### Progress on screening films that contain oxygen by electron affinity

The aim here is to find, among 15 films that contain oxygen, one with an electron affinity of 3.195 eV to within 0.200 eV. Each candidate gets its own LDA calculation in CP2K 2026.2, one after the other. Before these calculations, we relaxed all structures with PBEsol.

Here is the band gap of every candidate, as found in earlier calculations.

```
candidate,crystal structure,film,band gap (eV)
ScAl2InO6(10-10),P-3m1,11.2 Å,1.81
YAlO3(11-20),R-3c,10.5 Å,4.04
Y2O3(0001),R-3c,12.5 Å,2.46
ZrO2(100),P4_2/nmc,3.6 Å,3.47
YScO3(11-20),R3c,11.1 Å,3.61
InCu3O2(0001),R-3m,6.5 Å,0.96
SnO2(100),rutile,11.9 Å,1.29
ScInO3(100),C2/m,23.0 Å,1.99
Cu2O(111),Pn-3m,7.3 Å,0.61
KLaTi2O6(100),I-42m,10.9 Å,2.35
ZnGeO3(11-20),R-3,7.5 Å,1.88
Sc2SnO5(001),Cmcm,5.2 Å,2.85
ZnCdO2(11-20),P3m1,5.1 Å,1.11
Si2N2O(110),Cmc2_1,9.4 Å,3.87
TiO2(100),P4_2/mnm,6.9 Å,2.03
```

We lean on earlier results for films that contain oxygen, in which a larger band gap mostly goes together with a smaller electron affinity.

First up is SnO2(100), with an electron affinity of 7.123 eV. The value is too high, so we went for YAlO3(11-20), which has a larger band gap of 4.04 eV. It gives 2.877 eV. From the last two points, a straight line suggests a band gap of about 3.83 eV. We picked Si2N2O(110), the closest remaining candidate at 3.87 eV, and got 3.301 eV. That matches the target of 3.195 eV, so this crystal is our answer and the search is done.